### Using the biaxial strain in the (001) plane to bring the density of SiGeO4 (Cmmm) to a wanted value

The task in this exercise is to find the biaxial strain in the (001) plane that brings the density of SiGeO4 (Cmmm) to 5.23 g/cm³, to within 0.01 g/cm³, using PBEsol as implemented in VASP 6.6.1. Calculations are available only at the following settings: 0, +0.8, +1.6 and +2.4 %.

To start, we try 0 %, which gives 5.29 g/cm³. So far the result is too high. We know that stretching a crystal usually lowers its density. Following that, the next run uses +1.6 % and yields 5.17 g/cm³.

A straight line through the last two runs reaches the target at about +0.80 %. The nearest available setting is +0.8 %, which gives 5.23 g/cm³. This is within the tolerance, so the search ends.